The question addressed here was at which biaxial strain in the (010) plane the strain normal to the plane of Al2GaInO6 (Cm) would equal 0.96 % to within 0.09 %. It was answered with MACE-MPA-0 calculations in MACE 0.3.16. The grid of settings comprised -1.5, -0.75, +0.75 and +1.5 % only.

Starting at −0.75 %, we obtained 0.45 %.

Because a crystal that is stretched in a plane usually gets thinner across it, and the result up to that point was too low, −1.5 % was chosen next. It gave 0.93 %. This lay close enough to the target of 0.96 %, and the search stopped after two runs.